The bulk modulus across crystals of space group Pm and a match to the target

I went looking among 10 crystals of space group Pm for one with a bulk modulus of 148.30 GPa (tolerance 4.00 GPa), running MACE 0.3.16 with MACE-MPA-0 on one candidate after another.

The table below lists the mean nearest-neighbour distance of each candidate, which I took from earlier calculations.

```
candidate     mean nearest-neighbour distance (Å)
NiPd3Pt4Si8                                 2.416
Ni4Pt4Si5Ge3                                2.367
NiCuAg4Sn2                                  2.806
Cu2AgPd3Sn2                                 2.748
Co6Ni2Si3Ge                                 2.321
AlIn5SbAs5                                  2.625
Al2Ga2SbAs3                                 2.502
FeCo2Pd5                                    2.609
CoNi2PdGe4                                  2.380
Ti7CoSi8                                    2.446
```

Earlier results for crystals of space group Pm show that those with a larger mean nearest-neighbour distance mostly have a lower bulk modulus, so I used that to guide my choice.

I began with Co6Ni2Si3Ge and found a bulk modulus of 215.50 GPa. The result exceeded the target, and a candidate with a larger mean nearest-neighbour distance was chosen, Al2Ga2SbAs3 at 2.502 Å. This gave 63.96 GPa. A linear estimate from the two latest results gives a mean nearest-neighbour distance near 2.401 Å. I picked NiPd3Pt4Si8, whose mean nearest-neighbour distance of 2.416 Å is closest, and found 168.68 GPa. Joining the last two results with a straight line, I expected the target at a mean nearest-neighbour distance of roughly 2.433 Å. So I took Ti7CoSi8 (2.446 Å) and got 147.57 GPa. So this is the crystal I was looking for, and I stopped after four runs.